### Density of ReMo3Se4S4 (Pm) as a function of biaxial strain in the (001) plane

This memo describes a search for the biaxial strain in the (001) plane at which ReMo3Se4S4 (Pm) has a density of 7.04 g/cm³, with a tolerance of 0.03 g/cm³. The calculations use PBE+D3(BJ) in VASP 6.6.1. Calculations are available only at the following settings: -2.4, -1.2, 0, +1.2 and +2.4 %.

The first run, at 0 %, gives 6.92 g/cm³.
With the result too low, the next setting is chosen on the side indicated by physics: stretching a crystal usually lowers its density. The run at -1.2 % returns 7.04 g/cm³.
The result is close enough to the target, and the search stops after two runs.